At what strain along [1-100] under uniaxial stress does the mean nearest-neighbour distance of ScB2 (P6/mmm) come to 2.040 Å, within 0.001 Å? To answer this, we ran calculations with r2SCAN in VASP at a sequence of settings. The calculations could only be carried out at -1.5, -1, -0.5 and 0 %, so the answer has to be read from these settings.

The first run, at −1.5 %, gave 2.031 Å. Since stretching a crystal usually moves its atoms apart, and the value found so far was too low, the search shifted to −0.5 %, where the result was 2.047 Å. A linear estimate from the latest two points places the target at roughly −0.94 %, and the run at the nearest setting, −1 %, returned 2.039 Å. That is close enough to the target of 2.040 Å, and no further runs were needed.